The question is which of 10 crystals of the WC type reaches a Fermi velocity of 5.691 ×10⁵ m/s, within 0.200 ×10⁵ m/s. We answer it by calculating one candidate after the other with LDA in Quantum ESPRESSO 7.5. We did not relax the structures with the same method: that step had already been done with PBE.

Before any calculation, we already know the mean atomic mass of each candidate, as listed below.

```
candidate,mean atomic mass (u)
NbAl,59.9
WN,98.9
MoN,55.0
TaAl,104.0
MoC,54.0
TiAl,37.4
TiIn,81.3
CuAu,130.3
AlW,105.4
HfAl,102.7
```

Earlier results for crystals of the WC type show that those with a higher mean atomic mass mostly have a higher Fermi velocity. We use this to guide the choice.

Starting with HfAl, we obtain 3.726 ×10⁵ m/s. Since we are below the target, we choose a crystal with a higher mean atomic mass. CuAu, at 130.3 u, gives 11.012 ×10⁵ m/s. By a straight-line estimate, we want a mean atomic mass of about 110.1 u. The remaining candidate closest to this is AlW, at 105.4 u, and it gives 6.219 ×10⁵ m/s. A straight line through the last two results puts the target at a mean atomic mass of about 102.7 u. Among the crystals left, TaAl comes nearest, with 104.0 u, and it gives 5.638 ×10⁵ m/s. This is the crystal we were looking for, and the search ends here after four runs.